At which pressure does the Fermi velocity of Te (Pm-3m) come to 16.22 ×10⁵ m/s, within 0.03 ×10⁵ m/s? We answer this with calculations using PBEsol in Quantum ESPRESSO. The settings available for the runs were 0, 1.5, 3 and 4.5 GPa, and no others.

The first run, at 1.5 GPa, gives 15.91 ×10⁵ m/s.

The result falls short of the target, and one run gives no direction, so the next run is at 3 GPa. It gives 16.11 ×10⁵ m/s.

Going by a straight line through the last two runs, the target lies at about 3.8 GPa. So the next run is at 4.5 GPa, the nearest possible setting, which gives 16.28 ×10⁵ m/s.

The settings 3 GPa and 4.5 GPa are neighbours, and the target of 16.22 ×10⁵ m/s lies between their results, yet neither result falls within the tolerance. The closer of the two is 4.5 GPa, with 16.28 ×10⁵ m/s. A straight line between the two results reaches 16.22 ×10⁵ m/s at about 4.0 GPa.